**Step by step: reaching a chosen Fermi velocity in ScAl (CsCl type) by changing the biaxial strain in the (111) plane**

Our question is simple to state: what biaxial strain in the (111) plane brings the Fermi velocity of ScAl (CsCl type) to 4.453 ×10⁵ m/s, to within 0.004 ×10⁵ m/s? Calculations with PBEsol in Elk will tell us. Runs are available at 0, +1.5, +3 and +4.5 % and at no other settings.

Our starting point is 0 %, which gives 4.534 ×10⁵ m/s.

The value from the first run, made at the end of the range, is too high. The remaining settings all lie on one side, so +3 % comes next. It yields 4.485 ×10⁵ m/s.

A linear estimate from the last two runs points to about +5.0 %. The nearest setting available is +4.5 %, and there the result is 4.454 ×10⁵ m/s.

This lies within the tolerance, so we are done.

The table below lists every run described above, in the order in which it was made.

| strain (%) | mean Fermi velocity (×10⁵ m/s) |
|---|---|
| 0 | 4.534 |
| 3 | 4.485 |
| 4.5 | 4.454 |